The task is to find a crystal with a density of 6.818 g/cm³, within 0.200 g/cm³, among 13 crystals of space group Cmc2_1. Calculations run one by one with SevenNet-0 in SevenNet. The mean atomic mass is already known for every candidate:

\begin{tabular}{lr}
\hline
candidate & mean atomic mass (u) \\
\hline
BaZnF4 & 46.5 \\
Co3Ir & 92.3 \\
NbSbO5 & 42.1 \\
Al2InN3 & 35.1 \\
Li2SiO3 & 15.0 \\
Zn2CdO3 & 48.5 \\
Mg3Zr2O7 & 30.6 \\
Ti2N2O & 27.9 \\
Si2P2O & 26.8 \\
TaGaO4 & 52.4 \\
AlIn2N3 & 49.8 \\
LaSbO4 & 54.1 \\
TaAlO4 & 45.3 \\
\hline
\end{tabular}

Guide for this search: among crystals of space group Cmc2_1, those with a higher mean atomic mass mostly have a higher density. This comes from earlier results.

Starting candidate: NbSbO5, with 4.765 g/cm³. The result is below the target. TaGaO4 has a higher mean atomic mass (52.4 u) and is tried next. It gives 6.707 g/cm³. This is the crystal the search was for. The search ends.